The aim is to determine at which strain along [001] under uniaxial stress the maximum atomic spin moment of CaRuO3 (Pnma) reaches 0.800 μB, within 0.020 μB. This is addressed with calculations at the PBEsol level in VASP. Calculations are available only at -4.5, -3, -1.5 and 0 %.

The first run, at 0 %, gives 0.839 μB. A value that is too high at the very edge of the range leaves only one direction open. Accordingly, −1.5 % is tried next, with a result of 0.737 μB. Between the neighbouring settings −1.5 % and 0 % the result passes through 0.800 μB, but neither setting gives a value within the tolerance. The closest result, 0.839 μB, belongs to 0 %. A linear estimate places the target at about −0.6 %.